How to search films with (110) faces for a target surface energy

Which of these 11 films with (110) faces has a surface energy of 0.375 J/m², to within 0.060 J/m²? To find out, we calculate the surface energy for one candidate at a time, using PET-OMat-S in UPET 0.3.1. The table below lists the mean nearest-neighbour distance of each candidate, known from earlier calculations.

```
candidate        crystal structure    film  mean nearest-neighbour distance (Å)
FeCoNiPt(110)                 Pmm2   6.3 Å                                 2.51
Pb6Te2SeS3(110)               P2/m   7.6 Å                                 2.80
ZnSnSb2(110)                 I-42d   8.9 Å                                 2.71
Ga3Co2Ir(110)               P4/mmm   8.3 Å                                 2.49
In2AgSn(110)                P4/mmm   7.0 Å                                 3.07
FeSb2(110)                    Pnnm   8.6 Å                                 2.56
CrCo2Si(110)               Heusler   6.0 Å                                 2.37
HfTi2(110)                    C2/m   8.8 Å                                 2.76
InSe(110)                rock salt  10.5 Å                                 2.86
ZrGeTe4(110)                Cmc2_1  11.5 Å                                 2.75
TiNbAl2Ru(110)                I4mm   6.5 Å                                 2.61
```

Let us use what is already known about films with (110) faces. For these crystals, earlier results show that a larger mean nearest-neighbour distance mostly comes with a lower surface energy, and this helps us decide which candidate to try.

Our first choice is TiNbAl2Ru(110), and the calculation gives 1.720 J/m². The result is above the target. Moving to a larger mean nearest-neighbour distance leads to In2AgSn(110), whose mean nearest-neighbour distance is 3.07 Å. The calculation gives 0.371 J/m². This matches the target of 0.375 J/m², so this crystal is the one we were looking for. The search took two runs.